Determination of the biaxial strain in its plane at which WMoSe4 (single layer) attains a target effective electron mass

It was to be determined at which biaxial strain in its plane the effective electron mass of WMoSe4 (single layer) comes to 0.429 mₑ within 0.008 mₑ. Calculations were performed with PySCF 2.15.1 at the PBE level. Calculations can be performed only at the following settings: -1.6, 0, +0.8 and +1.6 %.

The starting point was +1.6 %, for which 0.408 mₑ was found. A value below the target was obtained in the first run, which used a setting at one end of the range. The search is therefore continued on the one remaining side, with 0 %. The result is 0.461 mₑ. According to a straight line through the last two runs, the target lies at about +0.97 %. The closest setting available, +0.8 %, gave 0.428 mₑ. The target of 0.429 mₑ is thus met within the tolerance, and the search is ended after three runs.

In the table below, each run described above is given in the order of execution.

| strain (%) | electron mass (mₑ) |
|---|---|
| 1.6 | 0.408 |
| 0 | 0.461 |
| 0.8 | 0.428 |